We search among 8 crystals of three elements for one with a band gap of 2.4 eV within 0.1 eV, computing one candidate at a time with HSE06 in VASP. The structures come from a prior relaxation with r2SCAN+rVV10. For each candidate we already know the mean atomic mass, given below:

| candidate | structure | mean atomic mass (u) |
|---|---|---|
| CdPbSe2 | P-6m2 | 119.39 |
| Sc2Ge2O5 | P-3m1 | 35.02 |
| TiTeSe | P-3m1 | 84.81 |
| CdPbTe2 | P-6m2 | 143.70 |
| B4P3N | Imm2 | 18.77 |
| CdPbS2 | P-6m2 | 95.93 |
| AlSiTe | R-3m | 60.89 |
| GeSiC2 | P-6m2 | 31.18 |

Among crystals of three elements, a higher mean atomic mass has mostly gone together with a smaller band gap in earlier results, and the search makes use of this.

1. We start with AlSiTe. The calculation gives 1.5 eV.
2. Since the result is too low, we go to a lower mean atomic mass: GeSiC2, at 31.18 u, gives 2.3 eV.

That is within the tolerance, so the search has found its crystal.